### A search among crystals of three elements for a given band gap

The search covers 11 crystals of three elements, with a target band gap of 3.42 eV and a tolerance of 0.10 eV. The band gap of one candidate at a time is calculated with PBE+D3(BJ) in VASP 6.6.1. The calculations used structures previously relaxed with r2SCAN.

The table below gives the known mean atomic mass of each candidate.

| candidate | structure | mean atomic mass (u) |
|---|---|---|
| ZnSiN2 | Pna2_1 | 30 |
| SrCa3Si8 | C222 | 36 |
| In5Sb2P3 | R3m | 91 |
| ZnSiBi2 | I-42d | 128 |
| KGaSe2 | I-42d | 67 |
| In4Te5O | Cm | 111 |
| AlIn3N4 | P6_3mc | 53 |
| Cs5NaSe3 | P-62m | 103 |
| MgGa2O4 | Imma | 33 |
| InAlN2 | Pmc2_1 | 42 |
| CsTlCl3 | Fm-3m | 89 |

The choice of candidates follows a trend seen in earlier results for crystals of three elements, where a higher mean atomic mass mostly goes with a smaller band gap.

The first candidate is AlIn3N4, with a calculated band gap of 0.60 eV.

This is below the target, so the next candidate has a lower mean atomic mass: ZnSiN2, with a mean atomic mass of 30 u. It gives 3.40 eV.

This crystal therefore meets the criterion, and the search stops after two runs.